The task is to find, among 12 crystals that contain lead, one with a Debye temperature of 167.2 K ± 10.0 K. The candidates are calculated one after another with PBEsol in VASP 6.6.1.

For all candidates the mean atomic mass is known in advance:

| candidate | mean atomic mass (u) |
|---|---|
| ScPb2SbO6 (P4/mmm) | 67.7 |
| TiNbPb2O6 (P4/mmm) | 65.1 |
| TiSiPb2O6 (Fm-3m) | 58.6 |
| Nb4Co4Sn3Pb (P-43m) | 97.6 |
| MoPbO3 (cubic perovskite) | 70.2 |
| Cd3PbSe4 (Pm-3m) | 107.5 |
| SnPb3F8 (Pm-3m) | 74.4 |
| MoPbO4 (I4_1/a) | 61.2 |
| Sr2ZrPbO6 (Fm-3m) | 57.0 |
| YZnPb (half-Heusler) | 120.5 |
| SnPb3Te4 (Cmmm) | 156.3 |
| Sc3GaPb (Pm-3m) | 82.4 |

For crystals that contain lead, earlier results suggest that a higher mean atomic mass usually comes with a lower Debye temperature, so the choice follows that trend.

1. First, MoPbO4 is calculated, with a Debye temperature of 267.3 K.
2. The result is above the target. The next candidate should have a higher mean atomic mass, and Sc3GaPb (mean atomic mass 82.4 u) gives 295.1 K.
3. The result for Sc3GaPb moved away from the target, contrary to the rule of thumb. The mean atomic mass is therefore not all that determines the result. The search continues. A candidate with a higher mean atomic mass should bring the value down. The next one is Cd3PbSe4, whose mean atomic mass is 107.5 u, and it gives 226.0 K.
4. The last two points, taken on a straight line, give about 128.9 u as the mean atomic mass for the target. The nearest remaining crystal is YZnPb, at 120.5 u, and it yields 163.5 K.

With a result this close to 167.2 K, this crystal is the one looked for, and the search is complete.